At which biaxial strain in the (10-10) plane does the net spin moment per atom of Nb3Co3SiGe2 (P-62m) come to 0.17 μB? The tolerance is 0.01 μB. Runs are done with PBEsol in Quantum ESPRESSO. Calculations can be done for -3, -2, -1 and 0 % and for no other settings.

Starting point: -2 %. Result: 0.12 μB.

This is too low. One run does not show which way to go, so a second run is made at -1 %. It gives 0.15 μB.

A straight line through the last two runs reaches the target at about -0.3 %. The nearest available setting is 0 %. It gives 0.17 μB.

This is within the tolerance. The search ends here.